**What biaxial strain in the (001) plane gives Ba2TiSnO6 (P4/mmm) the volume per atom we want?**

The aim is to find the biaxial strain in the (001) plane that gives Ba2TiSnO6 (P4/mmm) a volume per atom of 13.54 Å³, within 0.03 Å³. This is worked out with a series of calculations using PBE in VASP. Results can be obtained for -3, -2, -1 and 0 % and nothing in between.

We start at 0 % and get 13.91 Å³. With the current value too high, we can use a simple physical fact. Stretching a crystal usually gives it more volume. Following this, the search moves to −2 % and obtains 13.55 Å³. That is close enough, and the search ends.